The question for this part of the work was which of 14 crystals that contain indium reaches a shear modulus of 35 GPa, within 2 GPa. We answered it with SevenNet-0 calculations in SevenNet, one candidate after another.

Previous calculations provide the mean nearest-neighbour distance for all candidates, which are summarised in the table that follows.

| candidate | structure | mean nearest-neighbour distance (Å) |
|---|---|---|
| In4SbAsP2 | P-42m | 2.647 |
| Ga4InSb2P3 | Cm | 2.459 |
| In6BiSbAs2P2 | C2 | 2.682 |
| Mg3In2SiO8 | Cm | 1.925 |
| AlGaIn2Cd2O8 | C2/m | 2.047 |
| YInN2 | C2/m | 2.374 |
| InFeO3 | cubic perovskite | 2.083 |
| In4Ni5Cu2Ag2Pd3 | Cm | 2.641 |
| Zn3In2GeO8 | Cm | 1.976 |
| GaIn2Sb3 | Cc | 2.762 |
| AlInCu | half-Heusler | 2.641 |
| Sc9In2SnB3 | P-3m1 | 2.531 |
| Al2In2BP5 | Cm | 2.268 |
| CaIn2AsP | P6_3mc | 2.753 |

For crystals that contain indium, previous results indicate that the shear modulus tends to be lower where the mean nearest-neighbour distance is larger, and the choice of the next candidate followed this trend.

The first candidate was AlGaIn2Cd2O8, whose shear modulus came out as 47 GPa. The result was too high. We therefore chose a candidate with a larger mean nearest-neighbour distance, Al2In2BP5 with 2.268 Å, and obtained 30 GPa. This is too low, so we turned next to a crystal with a smaller mean nearest-neighbour distance, namely InFeO3, whose mean nearest-neighbour distance is 2.083 Å. It gave 38 GPa. No crystal matching the target of 35 GPa was found. According to the rule that steered the search and the values computed so far, the wanted crystal would have a mean nearest-neighbour distance somewhere between 2.083 Å and 2.268 Å, and the untried candidates all lie outside this window. The result closest to it was InFeO3's, at 38 GPa, after three runs in all.